## Finding the pressure that gives Rb12IBr10Cl (C2/m) the wanted band gap

The goal is a band gap of 4.76 eV for Rb12IBr10Cl (C2/m), within 0.03 eV. We vary the pressure and calculate each setting with r2SCAN in VASP 6.6.1. We pick the answer from 0, 1.5, 3 and 4.5 GPa, because those are the only settings we can run.

Our first run uses 0 GPa and returns 4.50 eV.

Our first run sits at an extreme setting, and its value comes out too low. Only settings on one side remain, so we try 1.5 GPa next, which gives 4.76 eV. That is close enough to the target of 4.76 eV, and the search ends.